**Which biaxial strain in the (0001) plane gives Ti3Pt3SiGe2 (P3m1) the volume per atom I want**

I wanted the biaxial strain in the (0001) plane at which Ti3Pt3SiGe2 (P3m1) has a volume per atom of 17.61 Å³, to within 0.02 Å³. To find it, I ran PBE in VASP. The only settings available for runs are -1, -0.5, 0, +0.5 and +1 %.

At +1 % the result is 17.84 Å³. The result so far is too high. Since stretching a crystal usually gives it more volume, I moved to +0.5 %, which gives 17.73 Å³.

By a straight line through the two latest results the target lies at about -0.05 %. At 0 %, the closest available, I get 17.62 Å³. That is close enough to 17.61 Å³, so I ended the search here.